The task is to find, among 12 crystals that contain oxygen, one with a mean nearest-neighbour distance of 2.3717 Å ± 0.0200 Å. Candidates are calculated one after another with PBE in VASP 6.6.1.

The mean atomic mass of each candidate is already known and is listed below.

```
candidate           structure  mean atomic mass (u)
Cu2O             antifluorite                 47.70
ZnSiO3                   Imm2                 28.29
LiAsO2                   R-3m                 28.46
ZrHfSi2N4O2                P1                 41.39
WSeO6                    Pmma                 44.85
CaMg3O4                 Pm-3m                 22.12
Bi3SbAsClO4                Cm                 92.31
CoRuO3                    R3c                 41.60
HfSO                    P2_13                 75.52
SnSiO3       cubic perovskite                 38.96
HgSbO2                   R-3m                 88.59
NbWO4                  Pmn2_1                 56.79
```

A guide for the search comes from earlier results for crystals that contain oxygen. Within this group, a higher mean atomic mass mostly goes with a larger mean nearest-neighbour distance.

The first candidate is CaMg3O4, with a mean nearest-neighbour distance of 2.2195 Å. The value is too low. We move to a higher mean atomic mass and take ZrHfSi2N4O2 (41.39 u), which gives 1.7824 Å. The result for ZrHfSi2N4O2 moved away from the target, against the rule of thumb, so the mean atomic mass is not all that counts. The search continues. Because the last result falls short of the target, Bi3SbAsClO4 is taken next for its higher mean atomic mass of 92.31 u. Its result is 2.3596 Å. The deviation is within the tolerance. The crystal sought has therefore been found after three runs.